The task: find, among 14 crystals that contain lead, one with a maximum zone-centre phonon frequency without LO shift of 710.6 cm⁻¹, to within 20.0 cm⁻¹. Each candidate is calculated separately with MACE-MPA-0 in MACE.

The mean atomic mass is already known for each candidate. The table lists it.

| candidate | mean atomic mass (u) |
|---|---|
| Li2PbO3 (Cmc2_1) | 44.85 |
| RuSnPb2O6 (P4/mmm) | 73.02 |
| SnPb4Te2Se3 (R3m) | 143.96 |
| GePb2C (P3m1) | 124.76 |
| CaTa3Pb2O9 (P4/mmm) | 76.09 |
| ZnPb3Se2S2 (Cm) | 113.63 |
| Cd2PbSeS2 (P3m1) | 95.85 |
| SiGePb (P3m1) | 102.64 |
| SiSn2Pb (P2_1/m) | 118.18 |
| ScNbPb2O6 (P4/mmm) | 64.83 |
| ZrHf2Pb3O9 (P4/mmm) | 80.92 |
| SrZr2PbO6 (Fm-3m) | 57.33 |
| ZrHfPb2O6 (Fm-3m) | 78.01 |
| SnPbBi2O6 (R-3) | 83.99 |

Among crystals that contain lead, earlier results link mean atomic mass and maximum zone-centre phonon frequency without LO shift: those with a higher mean atomic mass mostly have a lower maximum zone-centre phonon frequency without LO shift. This helps us pick. First candidate: SnPbBi2O6. Result: 558.7 cm⁻¹. Since the result is too low, we choose a crystal with a lower mean atomic mass. This is RuSnPb2O6, at 73.02 u. Its result is 703.8 cm⁻¹. This is the crystal we wanted. It took two runs.